# The minimum direct gap of CaF2 (fluorite) as a function of biaxial strain in the (001) plane: work so far

The question for CaF2 (fluorite) is at which biaxial strain in the (001) plane its minimum direct gap reaches 7.143 eV, within 0.020 eV. We answer it with PBEsol calculations in Elk. We can run the calculation at -1, 0, +1 and +2 %, but not at settings between these values.

The first run, at −1 %, gives 7.519 eV. The first run already used the setting at the end of the range, and its value came out too high. Only settings on one side remain, so the next run used +1 %, which gave 7.315 eV. A straight line through the last two runs reaches the target at about +2.7 %. The nearest setting available is +2 %, and it gives 7.145 eV. This result is inside the tolerance, so the search is complete.